Finding a specified work function among films with (110) faces that contain cobalt

The question is which of 12 films with (110) faces that contain cobalt has a work function of 4.995 eV, within 0.020 eV. We calculate the work function for one candidate at a time, with PBE in GPAW 26.7.0. The following table gives, for each candidate, the mean nearest-neighbour distance as found in earlier calculations.

```
candidate,crystal structure,film,mean nearest-neighbour distance (Å)
CoCuAs4(110),P-1,8.7 Å,2.3405
Co2RhRu(110),P4/mmm,7.4 Å,2.5013
Ta2CoMo(110),Heusler,4.5 Å,2.5249
Co(110),fcc,16.2 Å,2.4424
CoMoSi(110),half-Heusler,5.9 Å,2.3317
HfGa2Co3(110),–,"12 Å, Hf at the surface",2.4776
TaAlCoRu(110),P4mm,6.6 Å,2.5465
CoCu2Ag(110),P4/mmm,5.7 Å,2.5276
BeCo(110),CsCl type,5.5 Å,2.2310
Fe2CoPd(110),P4/mmm,7.8 Å,2.4693
Fe3Co(110),Fm-3m,6.0 Å,2.4418
Co2Cu(110),I4/mmm,3.6 Å,2.3765
```

Earlier results for films with (110) faces that contain cobalt show that those with a larger mean nearest-neighbour distance mostly have a smaller work function. This guides the choice of the next candidate. The first calculation, for Co(110), gives 4.407 eV. The result is below the target. We therefore choose a candidate with a smaller mean nearest-neighbour distance, namely BeCo(110) (2.2310 Å), and obtain 4.999 eV. Hence this crystal is the one we set out to find, and the search ends.